**Finding the biaxial strain in the (0001) plane that gives Co (hcp) a chosen maximum zone-centre phonon frequency without LO shift**

Our task is to find the biaxial strain in the (0001) plane that brings the maximum zone-centre phonon frequency without LO shift of Co (hcp) to 258.3 cm⁻¹, within 0.5 cm⁻¹. Each trial is a calculation with PBE, run in SIESTA. The choice is restricted. Runs are possible at -4.5, -3, -1.5 and 0 %, and not at values in between.

Our first run is at 0 %. It yields 263.3 cm⁻¹.

The first setting tried was the outermost one available. The value it produced was too high. Only one direction is left open. The next run uses -1.5 % and returns 260.3 cm⁻¹.

A linear estimate from the last two runs puts the target at about -2.5 %. The closest setting we can use is -3 %, and it gives 258.4 cm⁻¹.

The result lies within the tolerance, so no further runs are needed.